# Candidates among crystals of space group R3m that contain nitrogen with a prescribed elastic constant C13

To find a crystal with an elastic constant C13 of 42 GPa (tolerance 6 GPa) among 12 crystals of space group R3m that contain nitrogen, we calculated candidates individually with PET-OMat-S in UPET. Earlier calculations provide the formation energy for every candidate, as given below.

```
candidate,formation energy (eV/atom)
TiNb3C2N2,-0.9184
ZrHfN2,-1.5045
HfNb4C2N3,-0.9384
Zr3N2,-1.4261
YSc3AlN5,-1.6951
Sc2Ga2InN5,-0.7064
Al5B2N7,-1.1336
Y3Sc2Al2N7,-1.5319
ZnSiN2,-0.5317
Ga2In2AsN3,-0.0383
Al2GaB2N5,-0.8362
ScGaIn3N5,-0.3673
```

Guided by earlier results for crystals of space group R3m that contain nitrogen, candidates were chosen on the basis that a higher formation energy mostly goes with a lower elastic constant C13 among them.

For HfNb4C2N3, the first candidate, the calculated elastic constant C13 is 213 GPa. Next, Ga2In2AsN3 was chosen for its higher formation energy of −0.0383 eV/atom, since the previous value was too high. It yields 25 GPa. Next, ScGaIn3N5 was chosen for its lower formation energy of −0.3673 eV/atom, since the previous value was too low. It yields 75 GPa. With the results in hand and the search rule applied, the wanted crystal is expected to have a formation energy between −0.3673 eV/atom and −0.0383 eV/atom. Among the candidates not yet tried, none lies in that range, and the search therefore ends here. The closest value was found for Ga2In2AsN3, namely 25 GPa.